At what pressure is the elastic constant C44 of AlRu (CsCl type) equal to 159.8 GPa, within 1.0 GPa? PBEsol calculations in VASP 6.6.1 give the answer. Calculations can be done at 0, 3, 6 and 12 GPa and at no other setting.

The search starts at 0 GPa, with a result of 137.0 GPa. Starting at the extreme setting left a value that is too low. Every remaining setting lies on one side. The next run uses 6 GPa and gives 148.8 GPa. By a straight line through the last two points, the target lies at about 11.6 GPa. 12 GPa is the nearest setting and gives 160.2 GPa. The result lies within the tolerance, so no further run is needed.

The runs, in the order in which they were carried out, are as follows.

```
pressure (GPa)  C44 (GPa)
0                   137.0
6                   148.8
12                  160.2
```